Question: which biaxial strain in the (111) plane brings the product of resistivity and mean free path of Ca (fcc) to 12.652 ×10⁻¹⁶ Ω m², within 0.100 ×10⁻¹⁶ Ω m²? We use PBEsol calculations in the unnamed code to find out. You can run the calculation at -1, 0, +1 and +2 %, but at no other setting.

Run 1 is at −1 %. We get 11.723 ×10⁻¹⁶ Ω m².

The first run used the setting at one end of the range, and its value is too low. Only settings on one side are left. The next run uses +1 %. It gives 12.609 ×10⁻¹⁶ Ω m². This lies within the tolerance. The search took two runs.